## Identification of a crystal of prescribed band gap among crystals that contain gallium

To find which of 13 crystals that contain gallium has a band gap of 3.2 eV within 0.1 eV, calculations with WC in SIESTA 5.4.2 were carried out candidate by candidate. The geometries were taken from an earlier relaxation with r2SCAN. For all candidates, the mean atomic mass is known in advance, as listed below.

| candidate | structure | mean atomic mass (u) |
|---|---|---|
| Ga2Mo3 | P4/mbm | 85 |
| AlGaIn2P4 | R3m | 56 |
| Al2Ga2InN5 | R3m | 38 |
| GaN | wurtzite | 42 |
| MgScGaO4 | R3m | 29 |
| AlGa4As4N | R3m | 62 |
| AlGaCu10Hg4 | Cmmm | 96 |
| GaIn3P4 | R3m | 67 |
| V4GaS8 | F-43m | 41 |
| GaIn6As2P5 | I4mm | 76 |
| Ga3In2SbAs4 | I-4m2 | 86 |
| AlGa2SbAs2 | Imm2 | 73 |
| AlGaIn2N4 | R3m | 48 |

Among crystals that contain gallium, a higher mean atomic mass has been found in earlier results to go mostly with a smaller band gap, and the choice of candidates was guided accordingly. The first candidate is Ga2Mo3, whose band gap was calculated as 0.0 eV. Too low a result led to the choice of a crystal with a lower mean atomic mass, namely MgScGaO4 (29 u), which yielded 3.2 eV. The search was accordingly concluded, this crystal being the one that was looked for.